Crystals of two elements: search by band gap

The task is to find, among 9 crystals of two elements, one with a band gap within 0.2 eV of 1.9 eV. Each candidate requires a separate PBE0 calculation in the unnamed plane-wave code. The atomic positions and cell shapes come from an earlier relaxation with PBE.

For every candidate the mean atomic mass is available in advance:

| candidate | structure | mean atomic mass (u) |
|---|---|---|
| La2O3 | Ia-3 | 65 |
| HgS | P6_3mc | 116 |
| InP | wurtzite | 73 |
| CdS | P6_3mc | 72 |
| GeC | P6_3mc | 42 |
| GeC | R-3m | 42 |
| BN | zinc blende | 12 |
| MnSe | NiAs type | 67 |
| MgSe | rock salt | 52 |

Rule from earlier results, limited to crystals of two elements: a higher mean atomic mass mostly goes with a smaller band gap. This rule guides the choice.

The first candidate is GeC (P6_3mc), with a band gap of 3.6 eV. Too high. Next: CdS, with a higher mean atomic mass (72 u). Result: 2.7 eV. Since the value lies above the target, InP is chosen for its higher mean atomic mass of 73 u. It yields 2.0 eV. This is the crystal sought. The search is complete after three runs.